For MgCN2 (R-3m), the share of Mg replaced by Zn that gives a maximum zone-centre vibration frequency of 2095.92 cm⁻¹, within 3.00 cm⁻¹, is sought here with r2SCAN in the unnamed plane-wave code. Calculations can be carried out only at the following settings: 0, 33.3, 66.7 and 100 %.

A first run at 0 % yields 2142.43 cm⁻¹. With the first run at the end of the available range and its result too high, all remaining candidates lie on one side. 33.3 % is tried next and gives 2120.14 cm⁻¹.

Next, a linear estimate through the last two runs gives about 69 %, so the run is made at 66.7 %, the nearest available. It gives 2097.11 cm⁻¹. This is within the tolerance of the target, and the search ends.